Screening of crystals that contain zinc for a chosen value of the minimum direct gap

This search targets a minimum direct gap of 6.6 eV (within 0.1 eV) among 10 crystals that contain zinc. I calculate candidates one by one with GLLB-SC in GPAW. The geometries come from an earlier relaxation with PBE, not from the method used for the properties. The following table lists the mean atomic mass of all candidates, which is known beforehand.

```
candidate      structure  mean atomic mass (u)
Zn2Cd2TeSe3         Pmm2                 90.01
ZnF2              rutile                 34.46
ZnSe            wurtzite                 72.18
MgZn2Cd3S6          P3m1                 57.05
Zn2SeS             P-4m2                 60.45
ZnSnO3               R-3                 46.42
Zn2TeSe             P3m1                 84.33
MgZn3Se4            P3m1                 67.04
Zn3Hg3TeSe3S2       P31m                102.21
Na2ZnS2           P2_1/c                 35.10
```

I guide the selection by a trend seen in earlier results for crystals that contain zinc: a higher mean atomic mass mostly comes with a smaller minimum direct gap.

I start with ZnSe, whose minimum direct gap comes out as 2.2 eV. Too low. A crystal with a lower mean atomic mass comes next, namely ZnF2 at 34.46 u, which gives 6.6 eV. This crystal is the one sought, as its value is close enough to 6.6 eV to meet the tolerance.